### Matching of a target minimum direct gap within a set of crystals of three elements

Among 12 crystals of three elements, the one with a minimum direct gap of 5.326 eV, within 0.200 eV, is sought. The minimum direct gap is calculated for one candidate at a time with LAK in VASP 6.6.1. The structures used here were obtained from a previous relaxation with r2SCAN.

The table below summarizes the mean atomic mass of each candidate, which does not need to be calculated.

\begin{tabular}{lrr}
\hline
candidate & structure & mean atomic mass (u) \\
\hline
HfWO5 & Pm & 63.19 \\
SiGe2Sn & Pm & 73.01 \\
HfSn3O8 & C222 & 55.22 \\
Ti2Pb3O7 & I4/mmm & 69.11 \\
KMgBi & P4/nmm & 90.79 \\
ZrSi2O6 & C222 & 27.04 \\
CsSnI3 & P4/mbm & 126.46 \\
Sr2I2O & Cmmm & 89.01 \\
HfPbO3 & I4/mcm & 86.74 \\
GaAlN2 & R3m & 31.18 \\
AlPO4 & P3\_121 & 20.33 \\
SnSiO4 & Cmmm & 35.13 \\
\hline
\end{tabular}

For crystals of three elements, a higher mean atomic mass has been found in earlier results to go mostly with a smaller minimum direct gap, and the selection was guided accordingly.

The first candidate is AlPO4, for which a minimum direct gap of 6.461 eV is obtained.

With the result above the target, SnSiO4 is selected next for its higher mean atomic mass of 35.13 u. This yields 3.350 eV.

Assuming a linear relation between the last two points, the target corresponds to a mean atomic mass of roughly 25.73 u. Among the candidates left, ZrSi2O6 is closest at 27.04 u, and it yields 5.380 eV.

As this value lies within the tolerance of the target, the search among the crystals was concluded with this candidate.